This section reports on a search for the biaxial strain in the (0001) plane at which ScGe2SbTe5 (P3m1) attains a density of 6.00 g/cm³, with a tolerance of 0.02 g/cm³. All runs use rev-vdW-DF2 in VASP. Runs are possible at -2.4, -1.2, 0, +1.2 and +2.4 % and at no other settings.

The initial run was made at +1.2 % and produced 5.93 g/cm³.

Because stretching a crystal usually lowers its density, a value that is too low indicates which side of the range to pursue. The run at 0 % was chosen on that basis and yields 6.01 g/cm³.

This value agrees with the target of 6.00 g/cm³ within the tolerance, and the search ends here.

Between the runs, an interpolation places the exact value of 6.00 g/cm³ at about +0.15 %.